**Solution: choosing the biaxial strain in the (110) plane that gives BaSrZrNbO6 (F-43m) its wanted volume per atom**

Sought is the biaxial strain in the (110) plane that brings the volume per atom of BaSrZrNbO6 (F-43m) to 14.32 Å³, to within 0.02 Å³, as calculated with PET-OMat-S in UPET 0.3.1. Results can be obtained for -0.8, 0, +0.8 and +1.6 %, and for no other settings.

To begin, 0 % is tried, giving 14.46 Å³. The value so far is too high. Since stretching a crystal usually gives it more volume, the next setting is −0.8 %, which gives 14.32 Å³. Here the result meets the target of 14.32 Å³ within the tolerance, and the search is finished.